The goal is to find the strain along [100] under uniaxial stress that gives AlGaIn2N4 (Cm) a uniaxial stress of 4.0 GPa, within 0.4 GPa. Calculations with PET-OMat-S in UPET are used for this. We were limited to runs at -2, -1, +1 and +2 %.

The first calculation is at −2 %. The result is −4.0 GPa. So far the result is too low. Since more stretching needs more tensile stress, the next setting should be −1 %. The run with −1 % gives −2.0 GPa. A straight line through the last two runs reaches the target at about +2.0 %. The nearest available setting is +2 %. It gives 3.9 GPa. This value is close enough to 4.0 GPa. No further runs are needed.